Our task is to find, among 14 crystals that contain zinc, a crystal whose effective electron mass is 0.234 mₑ, within 0.020 mₑ. We use PBE in VASP and calculate one candidate after another.

The table below lists the band gap for each candidate, taken from earlier calculations.

```
candidate            band gap (eV)
Zn3TeSeS (P3m1)               0.33
ZnAlGaO4 (R3m)                1.78
BaCa7Zn4S12 (Pm)              2.31
Sc2Zn2O5 (P6_3/mmc)           2.46
Zn2Cd2TeSe3 (Fmm2)            0.60
Mg3ZnSi2Sn2N8 (C2)            1.79
Mg2Zn3Se2S3 (R3m)             1.52
Mg2ZnCdS4 (Cm)                2.23
CaZnO2 (P-6m2)                0.73
MgZnF4 (I4_1/amd)             4.33
ZnCd5Se6 (R3)                 0.60
CdZnS2 (Ima2)                 1.34
CaZnCdS3 (P3m1)               1.52
ZnSiSb2 (I-42d)               0.31
```

We can use a trend seen in earlier results for crystals that contain zinc. Those with a larger band gap mostly have a larger effective electron mass, which tells us where to look.

First we calculate CaZnCdS3 and get an effective electron mass of 0.184 mₑ.

To bring the value up, we go to a crystal with a larger band gap: Mg3ZnSi2Sn2N8, at 1.79 eV. This gives 0.227 mₑ.

This crystal matches the target of 0.234 mₑ, so we are done after two runs.